We sought the strain along [100] under uniaxial stress at which Ti3Al8Mo (Imm2) had a volume per atom of 15.712 Å³, within 0.008 Å³, and answered the question with PET-OMat-S in UPET. No settings other than -3, -2, -1 and 0 % could be used for the runs.

The first run, at 0 %, gave 15.733 Å³. The value obtained so far was too high. Since stretching a crystal usually gives it more volume, the next run used −1 %, which gave 15.694 Å³. Although the target of 15.712 Å³ lay between the results of the adjacent settings −1 % and 0 %, neither result fell within the tolerance. −1 % came closest, giving 15.694 Å³. Interpolating linearly between the two results, the target would have been reached at about −0.5 %.